For GaAl3N4 (P3m1), the minimum direct gap depends on pressure. The aim is a value of 3.29 eV, within 0.01 eV. The calculations are done with PBE in Quantum ESPRESSO. The settings at which a calculation may be performed are restricted to 0, 1.5, 3 and 4.5 GPa.

The search begins at 3 GPa. There the value is 3.24 eV. The value is too low. With one run, the direction is open. A second run at 4.5 GPa yields 3.29 eV. The target is 3.29 eV, and this is within the tolerance. We stop here.